The question to be answered is at which biaxial strain in the (001) plane the volume per atom of Sc4Al3N7 (Immm) reaches 9.666 Å³, within 0.040 Å³. It is answered by calculations with PBEsol in VASP 6.6.1. Only a limited set of settings is available for the calculations, namely -2.4, -1.2, 0, +1.2 and +2.4 %.

At +1.2 %, the calculation yields 10.200 Å³. It is known that stretching a crystal usually gives it more volume. With the current value too high, the setting is therefore moved to 0 %, and 10.008 Å³ is obtained. From a linear estimate based on the last two results, the target should be reached near −2.1 %. The run is therefore made at −2.4 %, the closest setting available, and 9.640 Å³ is obtained. The result agrees with the target within the tolerance, so the search is stopped after three runs.